Among 11 single layers, we look for one whose effective electron mass equals 0.207 mₑ within 0.010 mₑ. VASP calculates the effective electron mass at the r2SCAN+rVV10 level for one candidate at a time. Earlier calculations give the band gap of each candidate, as listed below.

```
candidate     band gap (eV)
SnSeS                 1.297
SiSeS                 1.017
Al3In3Te2Se4          1.921
BN                    5.176
Hg2MoO4               2.697
GeSnS3                2.228
SnS2                  1.950
W2TeS3                1.713
Ge2Sb4Te5Se3          0.750
SnPb3O4               2.834
CdH2O2                2.829
```

Among single layers, those with a larger band gap mostly have a larger effective electron mass, according to earlier results. We use this to choose the next candidate.

The first candidate is GeSnS3, with an effective electron mass of 0.513 mₑ.

Above target. Next comes Ge2Sb4Te5Se3, with a smaller band gap (0.750 eV), and the result is 0.139 mₑ.

Fitting a straight line to the last two points gives a band gap of roughly 1.019 eV. Of the remaining crystals, SiSeS comes closest at 1.017 eV. It yields 0.253 mₑ.

After three runs, the search stops with no hit. The rule that guides it points to a band gap from 0.750 eV to 1.017 eV, and the remaining candidates all lie outside that window. SiSeS comes closest, with 0.253 mₑ.